The biaxial strain in the (001) plane required for a given strain normal to the plane of In4SbAs2P (Pmm2)

For In4SbAs2P (Pmm2), the biaxial strain in the (001) plane is sought at which the strain normal to the plane equals −2.6 %, within 0.3 %. Calculations with PET-OMat-S, carried out in UPET 0.3.1, provide the answer. Only the settings -2.4, -1.2, +1.2 and +2.4 % are accessible to calculation.

The search begins at −1.2 %, where the value obtained is 1.3 %. The next run uses +1.2 % and gives −1.3 %. This setting was chosen because the value so far was too high, and a crystal that is stretched in a plane usually gets thinner across it. A straight line through the last two runs reaches the target at about +2.4 %. The nearest available setting is +2.4 %, which gives −2.5 %. The deviation from the target is within the tolerance, and the search ends here.